The question is which of 16 crystals that contain germanium reaches a minimum direct gap of 5.2 eV within 0.2 eV. Each candidate gets its own HSE06@PBE calculation in GPAW. I used structures relaxed with r2SCAN as input for these calculations. Below are the candidates with their known mean atomic mass.

```
candidate          mean atomic mass (u)
Mg4SiGeO8 (P3m1)                   23.3
SrGeTeS6 (P312)                    53.4
Si3Ge2SnN8 (C2)                    32.9
ZnGe2O3 (C2/m)                     43.1
Si2Ge3Sn (Cc)                      65.5
GeSnO4 (I4_1/a)                    42.6
Al2Ga2GeO8 (C2/m)                  30.3
SiGe (P6_3mc)                      50.4
Ge6Te5Se (Cm)                      96.1
Li2MoGeO6 (R-3)                    27.8
Si3Ge2PbN8 (Pm)                    39.2
KBaGeO3F (P-6m2)                   45.2
CsGeCl3 (R3m)                      62.4
SiGeO4 (Fmmm)                      27.5
Si5Ge6Sn (Pm)                      57.9
SiGeO4 (I4_1md)                    27.5
```

The choice is guided by earlier results for crystals that contain germanium, where a higher mean atomic mass has mostly come with a smaller minimum direct gap.

My first calculation is for Si2Ge3Sn. The result is 1.1 eV.

To bring the value up I go to a lower mean atomic mass: Mg4SiGeO8 at 23.3 u gives 5.9 eV.

Drawing a straight line through the two most recent results, the target corresponds to a mean atomic mass of roughly 29.5 u. Of the candidates left, Al2Ga2GeO8 (30.3 u) is nearest, and its result is 5.1 eV.

That matches the target of 5.2 eV, so the search ends here after three runs.